Which of 11 films that contain aluminium has an electron affinity of 4.85 eV, within 0.07 eV? We calculate the electron affinity for one candidate at a time, with r2SCAN in the unnamed plane-wave code. The crystal structures were relaxed beforehand with PBE.

The table shows the band gap for each candidate. These values come from earlier calculations.

```json
[
  {"candidate": "Al3InSb2P2(010)", "crystal structure": "Cm", "film": "6.3 Å", "band gap (eV)": 0.58},
  {"candidate": "Al2Ga2SbAs3(11-20)", "crystal structure": "R3m", "film": "10.4 Å", "band gap (eV)": 0.91},
  {"candidate": "AlGaIn3As3N2(010)", "crystal structure": "Cm", "film": "7.8 Å", "band gap (eV)": 1.01},
  {"candidate": "ScAlIn2N4(010)", "crystal structure": "Cm", "film": "3.4 Å", "band gap (eV)": 1.94},
  {"candidate": "La2AlFeO6(11-20)", "crystal structure": "R-3", "film": "11.1 Å", "band gap (eV)": 1.38},
  {"candidate": "Al2Ga3SbAs4(010)", "crystal structure": "Imm2", "film": "4.1 Å", "band gap (eV)": 1.42},
  {"candidate": "AlInO3(11-20)", "crystal structure": "R3m", "film": "8.2 Å", "band gap (eV)": 1.94},
  {"candidate": "AlGaInBSb4(010)", "crystal structure": "Cm", "film": "10.7 Å", "band gap (eV)": 0.74},
  {"candidate": "AlGa2In2As5(11-20)", "crystal structure": "R3m", "film": "4.2 Å", "band gap (eV)": 1.94},
  {"candidate": "ScAlGaN3(010)", "crystal structure": "C2/c", "film": "9.3 Å", "band gap (eV)": 1.76},
  {"candidate": "AlGa5N6(10-10)", "crystal structure": "P31m", "film": "14.4 Å", "band gap (eV)": 2.35}
]
```

For films that contain aluminium, earlier results link band gap and electron affinity. Where the band gap is larger, the electron affinity is mostly smaller. This helps us pick candidates.

1. Our first choice is Al2Ga2SbAs3(11-20). The calculated electron affinity is 4.24 eV.
2. This is too low. So we pick a crystal with a smaller band gap: Al3InSb2P2(010), with 0.58 eV. It gives 4.84 eV.

The result is close enough to 4.85 eV, and the search stops here.